Matching a wanted density in PdRuGe2 (Pmn2_1) by changing the biaxial strain in the (100) plane

For PdRuGe2 (Pmn2_1), I look for the biaxial strain in the (100) plane at which the density comes to 9.12 g/cm³, within 0.01 g/cm³, using RPBE in GPAW 26.7.0. I can run the calculations at -1.5, -0.75, 0, +0.75 and +1.5 % and at no other settings.

The first result, at −0.75 %, is 9.25 g/cm³.
So far the value comes out too high. I choose +0.75 % next because stretching a crystal usually lowers its density, and it gives 9.12 g/cm³.
That result is close enough to 9.12 g/cm³, and the search ends after two runs.